One at a time, candidates from 10 crystals of three elements are calculated with PET-OMat-S in UPET 0.3.1 until one shows an elastic constant C13 of 110 GPa, within 3 GPa. The volume per atom of every candidate is known from previous calculations and is collected in the following table.

```
candidate          volume per atom (Å³)
CoNi2Cu (P3m1)                     11.0
HfTiGe (R3m)                       20.0
InBiN2 (R-3m)                      15.0
LaMg2Zn2 (I4/mmm)                  23.2
Mg4As2Te (P-6m2)                   30.4
HfCrC (P3m1)                       13.0
CaGeP2 (P3m1)                      26.7
Al6CuPt (P4/mmm)                   15.1
Fe6CoPt (P4/mmm)                   12.3
TaNiSi4 (R-3m)                     15.0
```

Earlier results for crystals of three elements show that those with a larger volume per atom mostly have a lower elastic constant C13. This relation guides the choice among the candidates.

1. The search starts with LaMg2Zn2, which gives 33 GPa.
2. Since the value is too low, CoNi2Cu is chosen next for its smaller volume per atom of 11.0 Å³. It yields 109 GPa.

This crystal meets the target, and the search ends after two runs.